This section records a search among 13 crystals with the cubic perovskite structure for one with a volume per atom of 12.392 Å³, within 0.200 Å³. Each candidate was calculated in turn with revTPSS in VASP. The mean atomic mass of each candidate is already known and is listed below.

| candidate | mean atomic mass (u) |
|---|---|
| BaNbO3 | 55.6 |
| SrTiO3 | 36.7 |
| AlGaO3 | 28.9 |
| BaTiO3 | 46.6 |
| PbZrO3 | 69.3 |
| PbTiO3 | 60.6 |
| TiBiO3 | 61.0 |
| CaTiO3 | 27.2 |
| SrZrO3 | 45.4 |
| SrNbO3 | 45.7 |
| SrSnO3 | 50.9 |
| HfPbO3 | 86.7 |
| ScAlO3 | 24.0 |

For crystals with the cubic perovskite structure, earlier results indicate that a higher mean atomic mass mostly goes with a larger volume per atom, and I chose the candidates with this in mind.

1. My first calculation was for AlGaO3. The result is 9.629 Å³.
2. Since the result is too low, the next candidate has a higher mean atomic mass. I chose TiBiO3 (61.0 u), which gives 12.269 Å³.

So this is the crystal that the search was meant to find, reached after two runs.